Here it is shown how one of 10 crystals of space group P4/mmm can be found with a volume per atom within 0.60 Å³ of 23.54 Å³. Each calculation is made with PBEsol in VASP and covers a single candidate. Before the search is started, the mean atomic mass is known for every candidate, as shown below.

```
candidate   mean atomic mass (u)
YbY                          131
LuMgH5                        29
Ga2GeO4                       39
TiRh                          75
GeSnH6                        25
LaAl2Ru2Si                    71
SrZrO3                        45
CaBe                          25
Ag3BiSb2                     129
LiBi                         108
```

The choice of candidates can be guided by earlier results for crystals of space group P4/mmm. In those, the volume per atom was mostly larger when the mean atomic mass was higher.

1. First, LuMgH5 is calculated, and a value of 8.17 Å³ is found.
2. This result is too low, so a crystal with a higher mean atomic mass is chosen next: LiBi, whose mean atomic mass is 108 u. It gives 23.15 Å³.

This crystal is therefore the one that was looked for, and the search is complete.